**Determination of the biaxial strain in the (100) plane at which BaSrTiSnO6 (Pmmm) attains a given band gap**

Calculations with LDA in GPAW are used to determine the biaxial strain in the (100) plane at which the band gap of BaSrTiSnO6 (Pmmm) equals 2.681 eV, within 0.020 eV. Calculations can be carried out at the following settings only: -1.2, 0, +1.2 and +2.4 %.

The search is begun at 0 %, where 2.865 eV is found.

This is too high, and from a single run the direction of the next step cannot be known. A second run is therefore made at +1.2 %, giving 2.676 eV. The required value, 2.681 eV, is reproduced within the tolerance, and the search is concluded.